Here I determine the volume per atom at which B (Pm-3m) reaches a pressure of 7.9 GPa, within 0.7 GPa, by calculation with BLYP in VASP 6.6.1. I can only carry out calculations at 6.367, 6.644, 6.7 and 7.474 Å³ and at no other setting.

I start at 7.474 Å³, which gives −13.3 GPa. So far the value is too low. From physics, a smaller volume means a higher pressure. I therefore continue with 6.7 Å³, and the result is 8.2 GPa. This satisfies the tolerance, so no further run is needed. I estimate by interpolation between the runs that exactly 7.9 GPa corresponds to about 6.7108 Å³.